Calculations with MACE-MPA-0+D3(BJ) in MACE were used to determine the biaxial strain in the (10-10) plane at which Ga4InAs2P3 (R3m) attains an in-plane stress of 2.538 GPa, within 0.300 GPa. Only the settings -2, -1, +1 and +2 % are accessible in the present set of runs.

A first calculation at +1 % results in 1.378 GPa. At this stage the result was too low. It is known that more stretching needs more tensile stress, so +2 % was chosen next, giving 2.690 GPa. Since this result is within the tolerance, no further runs were needed. In total, the search took two runs. Exactly 2.538 GPa would follow at approximately +1.88 %, as interpolated between the runs.